Runs with LDA in VASP 6.6.1 determine at which biaxial strain in the (110) plane the Fermi velocity of LuH2 (fluorite) comes to 7.068 ×10⁵ m/s, within 0.004 ×10⁵ m/s. Runs are possible only at the following settings: -0.75, 0, +0.75 and +1.5 %.

A first run at 0 % yields 7.102 ×10⁵ m/s. This is too high, and one run does not show which way to go. A second run at -0.75 % gives 7.123 ×10⁵ m/s. By a straight line through the last two runs, the target lies near +1.21 %. At +1.5 %, the nearest available setting, the result is 7.033 ×10⁵ m/s. A linear estimate through the last two results gives about +0.63 %. Nearest available is +0.75 %: 7.069 ×10⁵ m/s. This meets the target within the tolerance. The search ends after four runs.

The table below gives every run in order of execution.

```
strain (%)  mean Fermi velocity (×10⁵ m/s)
0                                    7.102
-0.75                                7.123
1.5                                  7.033
0.75                                 7.069
```